At which biaxial strain in the (0001) plane does the electronic permittivity of NaLiBrCl (R3m) come to 2.753, within 0.005? This is answered by r2SCAN calculations carried out in the unnamed plane-wave code. Structures relaxed beforehand with PBE were used. Runs are restricted to -3, -1.5, 0, +1.5 and +3 %, and no other settings can be used.

The first run, at 0 %, gives 2.742.

Since the result is too low and one run does not show the direction, +3 % is tried next. The result is 2.696.

The last step went the wrong way, so -1.5 %, on the other side, is tried next. It gives 2.767.

No setting meets the target. The target of 2.753 lies between the results for the neighbouring settings -1.5 % and 0 %, but neither result is within the tolerance. The closest is 0 %, with 2.742. A straight-line interpolation between the two reaches the target at about -0.7 %.